Pressure needed for a given density in LiAgSb2F12 (R-3m)

Target: a density of 3.8 g/cm³ ± 0.1 g/cm³ for LiAgSb2F12 (R-3m). Setting varied: pressure. Method: PET-MAD-S 1.6, run in UPET 0.3.1. Runs are possible only at the following settings: 0, 2.5, 5, 7.5 and 10 GPa.

The first run, at 0 GPa, gives 3.5 g/cm³. 5 GPa is chosen next, because the value is too low and pressure raises the density. It gives 4.0 g/cm³. By a straight line through the last two points, the target lies at about 3.0 GPa. 2.5 GPa is nearest and gives 3.8 g/cm³. The target 3.8 g/cm³ is met within the tolerance, and the search ends.